We want a minimum direct gap of 2.02 eV for NaSbBr2Cl2 (Pm), within 0.01 eV. The setting to change is the biaxial strain in the (100) plane. All runs are LDA calculations in GPAW. The atomic positions and cells had been relaxed with PBE+D3(BJ) before these runs. Only a fixed set of settings can be used. These are 0, +1, +2 and +3 %.

Our first calculation is at +3 %. It yields 1.87 eV. The first run already sat at an end of the range and came out too low. So the search can only move in one direction. We try +2 % next. It gives 1.94 eV. The linear estimate from the last two runs is about +0.9 %. The closest setting we can use is +1 %. There the result is 2.00 eV. This is closer, but still short of the target. The next run is at 0 %, further on. The result is 2.02 eV. It is within the tolerance. So four runs were enough to reach the target.